## Search for a target density among crystals of space group F-43m

Which of 12 crystals of space group F-43m has a density of 11.1 g/cm³, within 0.3 g/cm³? The density is calculated for one candidate at a time with SevenNet-l3i5 in SevenNet.

The mean atomic mass of each candidate is already known:

| candidate | mean atomic mass (u) |
|---|---|
| SiCO4 | 17 |
| MgIn4CdO8 | 52 |
| CsLiMoO4 | 43 |
| BaSrLiReO6 | 51 |
| BaSrCrBiSe6 | 96 |
| TlClO4 | 51 |
| ZrMnIrSi | 92 |
| SrNdTaZnO6 | 57 |
| NbMnTlCo | 103 |
| Ga8AsP7 | 53 |
| MnCoNiGe | 61 |
| CrFeNi4S8 | 43 |

For crystals of space group F-43m, earlier results indicate that the density mostly rises with the mean atomic mass: a higher mean atomic mass usually means a higher density. This informs the selection. Calculation begins with Ga8AsP7, whose density is 4.2 g/cm³. Since the value is too low, NbMnTlCo follows, with its higher mean atomic mass of 103 u. The result is 11.3 g/cm³. This meets the target of 11.1 g/cm³ within the tolerance, so the crystal is the one looked for.